The target is a density of 4.521 g/cm³ for YSc6N7 (R-3m), with a tolerance of 0.005 g/cm³. The setting to be varied is the biaxial strain in the (0001) plane. All runs use PET-OMat-S in UPET. Calculations are available only at the following settings: -1.5, -1, -0.5 and 0 %.

At -1.5 %, the starting point, the value is 4.633 g/cm³. So far the result is too high. It is known that stretching a crystal usually lowers its density. The search therefore moves to -1 %. The value there is 4.596 g/cm³. A linear estimate from the last two results points to about +0.01 %. We take the closest setting, 0 %, and obtain 4.524 g/cm³. This lies within the tolerance of the target, so the search ends.